Biaxial strain in the (11-20) plane as a control on the band gap of GaN (wurtzite)

Calculations with PBEsol in GPAW are used to determine the biaxial strain in the (11-20) plane at which GaN (wurtzite) has a band gap of 1.774 eV, to within 0.030 eV. Structural relaxation had been carried out beforehand with PBE, and these structures were used without change. Calculations are available only at the following settings: -1.2, 0, +1.2 and +2.4 %.

The first run, at 0 %, gives 1.709 eV. Being below the target, this result calls for a second run to fix the direction. At -1.2 %, the value is 1.794 eV. The value falls within the tolerance, and the search stops here, having used two runs. An interpolation between the runs places the exact value of 1.774 eV near -0.92 %.